### Search among crystals of space group I4/mmm for a target mean nearest-neighbour distance

Sought: one of 11 crystals of space group I4/mmm with a mean nearest-neighbour distance of 3.18 Å, within 0.04 Å. Candidates are calculated one at a time with PET-OMAD-S in UPET 0.3.1.

Each candidate is listed with its known mean atomic mass:

| candidate | mean atomic mass (u) |
|---|---|
| Ti2W | 93.2 |
| Sc2PC2 | 29.0 |
| Ta2NbCo12W | 84.1 |
| SnPb2S3 | 104.9 |
| Sr3Ru2Br2O5 | 58.7 |
| BaAg2As2 | 100.6 |
| NaYBi | 107.0 |
| W3Si4Ge2 | 89.9 |
| LaCu2Si2 | 64.4 |
| CrRe2MoO12 | 44.5 |
| Zr2HfO6 | 50.8 |

Earlier results for crystals of space group I4/mmm show that a higher mean atomic mass mostly goes with a larger mean nearest-neighbour distance. This guides the choice of candidates.

Sr3Ru2Br2O5 is calculated first and gives 2.33 Å. The value lies below the target, so NaYBi is chosen for its higher mean atomic mass, 107.0 u. It yields 3.20 Å. That is close enough to the target, and this crystal is the one looked for.